Find, with PBE in Quantum ESPRESSO, the strain along [001] under uniaxial stress that gives Co2PdPtSi2 (P-4m2) a volume per atom of 14.146 Å³ within 0.020 Å³. Runs are possible only at 0, +1.5, +3 and +4.5 %.

The first run, at +3 %, gives 14.039 Å³.

The current value is too low. As stretching a crystal usually gives it more volume, +4.5 % is the setting to try next. It gives 14.144 Å³. This is within the tolerance of the target, so the search ends.